Let's find the biaxial strain in the (100) plane at which the mean nearest-neighbour distance of ZrHf3N2 (Amm2) hits 2.2268 Å, within 0.0020 Å. We use SevenNet with SevenNet-l3i5 for each run. Keep in mind that runs are possible only at -1.5, -0.75, 0, +0.75 and +1.5 %, and at no other setting.

At 0 %, our first calculation comes out at 2.2409 Å. The result is too high. It helps to recall that stretching a crystal usually moves its atoms apart. Following that, we try -1.5 %, which gives 2.2142 Å. The linear estimate from the last two runs is about -0.79 %. We take -0.75 %, the nearest setting we have, which gives 2.2276 Å. This is close enough to 2.2268 Å, and we can stop after three runs.